**Biaxial strain in the (001) plane required for a target mean nearest-neighbour distance of Zr2BrN2Cl (Pmm2)**

Target: a mean nearest-neighbour distance of 2.337 Å for Zr2BrN2Cl (Pmm2), within 0.001 Å, set by biaxial strain in the (001) plane. Runs use MACE-MPA-0+D3(BJ) in MACE 0.3.16. The accessible settings are limited to -0.8, 0, +0.8 and +1.6 %.

A first run at 0 % yields 2.329 Å.

Because stretching a crystal usually moves its atoms apart, a value that is too low calls for a move to +1.6 %. That setting gives 2.339 Å.

With the target between the results at 0 % and +1.6 %, the next run at +0.8 % gives 2.334 Å.

The search ends without a match. Settings +0.8 % and +1.6 % are neighbours whose results bracket 2.337 Å, yet both fall outside the tolerance. Closest is +1.6 %, at 2.339 Å, and a straight line between the two results meets the target near +1.28 %.